Goal: a maximum zone-centre phonon frequency without LO shift of 680.67 cm⁻¹, within 20.00 cm⁻¹, among 16 crystals of four elements. Method r2SCAN, program VASP 6.6.1, one crystal per run. Earlier calculations give the following volume per atom for the candidates.

| candidate | volume per atom (Å³) |
|---|---|
| LaCuTeO (P4/nmm) | 20.4 |
| InSb2BrO4 (P4/mmm) | 15.8 |
| AlIn2AsN2 (P3m1) | 17.7 |
| AlGaPN (Pmm2) | 15.1 |
| AlInAsP (P3m1) | 24.2 |
| Ba2BiAsO6 (Fm-3m) | 14.5 |
| Ag2PtI3Br (Amm2) | 31.2 |
| YSc2InN4 (I4/mmm) | 12.7 |
| KPb2PCl2 (P-6m2) | 29.0 |
| BaHf2PbO6 (Pmm2) | 14.3 |
| B4SbAsP2 (Pmm2) | 13.6 |
| Ga4SbAs2P (P-42m) | 23.5 |
| AlInBiP (Pmm2) | 28.6 |
| Cd3HgSe2S2 (P3m1) | 27.3 |
| Sc2AlInN4 (C2/m) | 11.0 |
| In4SbAsP2 (P-4m2) | 28.6 |

Previous results for crystals of four elements: larger volume per atom, mostly lower maximum zone-centre phonon frequency without LO shift. Used to order the candidates.

InSb2BrO4 first. Result 569.41 cm⁻¹.

Below target, so smaller volume per atom next: Sc2AlInN4, volume per atom 11.0 Å³, gives 668.86 cm⁻¹.

This crystal fits. No further candidates checked.